## Tuning the mean nearest-neighbour distance of MgSnN2 (P3m1) by biaxial strain in the (11-20) plane

To find the biaxial strain in the (11-20) plane at which the mean nearest-neighbour distance of MgSnN2 (P3m1) comes to 2.0698 Å within 0.0010 Å, we ran PBE calculations in VASP 6.6.1. The possible settings were -1.6, -0.8, 0, +0.8 and +1.6 %, and runs were restricted to these.

We started at 0 %, which gave 2.0654 Å. Because stretching a crystal usually moves its atoms apart and the last result was too low, the next setting followed directly: +0.8 %. Its run gave 2.0697 Å. It lay within the tolerance, and the search stopped there.